Adjusting the strain along [11-20] under uniaxial stress to obtain a target minimum direct gap for BN (P6_3/mmc)

To locate the strain along [11-20] under uniaxial stress giving a minimum direct gap of 5.23 eV (within 0.01 eV) for BN (P6_3/mmc), a series of B3LYP calculations was run in VASP 6.6.1. Prior to these calculations, the structures were relaxed with rev-vdW-DF2. The grid of settings comprised -2.4, -1.2, 0, +1.2 and +2.4 % only.

A first calculation was made at −1.2 % and gave 5.26 eV. Since the value was above the target and one run gave no indication of direction, a second calculation was performed at 0 %, yielding 5.22 eV. This lay close enough to the target of 5.23 eV, and the search stopped after two runs.